The biaxial strain in the (0001) plane is varied for MoN (NiAs type). The aim is a volume per atom of 10.22 Å³, with a tolerance of 0.01 Å³. VASP computes each run with PBE+rVV10L. We can run the calculation at 0, +0.5, +1 and +1.5 %, and at no other setting.

At +0.5 %, the first run yields 10.08 Å³. The value so far is too low. We know that stretching a crystal usually gives it more volume. The next setting is therefore +1.5 %. It gives 10.22 Å³. That lies within the tolerance. The search took two runs.